The aim here is to find the pressure at which the mean nearest-neighbour distance of AlBiO3 (R3c) reaches 1.9839 Å, within 0.0006 Å. Calculations with PET-OMat-S in UPET 0.3.1 provide the answer. Runs are available at 0, 2.5, 5 and 10 GPa and at no other settings.

The search begins at 0 GPa, where the result is 1.9851 Å.

So far the result is too high. Physics offers a guide here: pressure usually brings the atoms closer together. Following that hint, the next run uses 2.5 GPa and yields 1.9823 Å.

In the end no setting hits the mark. The neighbouring settings 0 GPa and 2.5 GPa give results that bracket the target of 1.9839 Å, yet neither falls within the tolerance. The closer of the two is 0 GPa, at 1.9851 Å, and a straight line between the two results would reach the target at roughly 1.1 GPa.